This part concerns MgSiAs2 (I-42d). Using PET-MAD-S 1.6 calculations in UPET 0.3.1, I search for the pressure at which its mean nearest-neighbour distance is 2.420 Å, give or take 0.001 Å. Runs are possible only at 0, 0.5, 1 and 2 GPa, so the answer has to come from these settings.

At 0 GPa I get 2.427 Å. The value so far was too high. Since pressure usually brings the atoms closer together, I moved to 1 GPa, on the side this points to, and obtained 2.414 Å. Drawing a straight line through the last two results, I estimate the target at roughly 0.54 GPa. I ran the closest available setting, 0.5 GPa, and got 2.420 Å. This is within the tolerance, so I stopped the search after three runs.

The following table gathers the runs discussed above, listed in the sequence in which I performed them.

| pressure (GPa) | mean nearest-neighbour distance (Å) |
|---|---|
| 0 | 2.427 |
| 1 | 2.414 |
| 0.5 | 2.420 |